The question is which share of Zn replaced by Cd gives Zn5TeS4 (I-4m2) a maximum zone-centre vibration frequency of 307.8 cm⁻¹, to within 2.0 cm⁻¹, and it is answered by PET-OMat-S calculations in UPET. Calculations are available only at 0, 40, 60 and 80 %, so the answer has to be chosen from among these settings.

We begin at 40 % and obtain 290.7 cm⁻¹.
The result falls short of the target, and one run cannot tell us which way to go. A second run at 60 % gives 282.5 cm⁻¹.
Since the last step made things worse, we move to 0 % on the opposite side instead. The result is 307.0 cm⁻¹.
This is within the tolerance, so the search ends here after three runs.